Among 14 crystals that contain silicon, one with a band gap of 2.651 eV is sought. The tolerance is 0.100 eV. Candidates are calculated one after the other with PBEsol in ABINIT 10.8.3.

The formation energy of every candidate is known from earlier calculations. It is listed below.

| candidate | structure | formation energy (eV/atom) |
|---|---|---|
| SiGeSn2O8 | I-4 | -1.868 |
| Ni5SiAs | P4/mmm | -0.398 |
| Mg4SiSnO8 | F-43m | -2.532 |
| ZrSi4C5 | R3m | -0.115 |
| HfSi2GeO8 | I-4m2 | -2.574 |
| SrFeSiO2 | P4/mmm | -0.714 |
| HfPtSi | Pnma | -1.167 |
| SiO2 | P3_221 | -2.864 |
| TiTaSi | P3m1 | -0.119 |
| Si2Ge3Sn2C | Amm2 | 0.334 |
| ZrHfSiN | R3m | -1.188 |
| Ti3AlSi | Pm-3m | 0.120 |
| HfSiO4 | P-4m2 | -2.732 |
| Zr2SiGeO8 | Pm | -2.742 |

Earlier results cover crystals that contain silicon. In them, a smaller band gap usually accompanies a higher formation energy. That trend guides which candidate comes next.

HfSiO4 is calculated first. Its band gap is 2.218 eV.

This lies below the target. The search moves to a lower formation energy. The candidate is SiO2 (-2.864 eV/atom), and it gives 5.679 eV.

The result is too high. Next comes Zr2SiGeO8, with a higher formation energy of -2.742 eV/atom. Its value is 2.346 eV.

In total, three runs were made. None produced the wanted crystal. Judging by the results and the guiding rule, the formation energy sought lies between -2.864 eV/atom and -2.742 eV/atom. No remaining candidate has a formation energy in that span. The closest value, 2.346 eV, belongs to Zr2SiGeO8.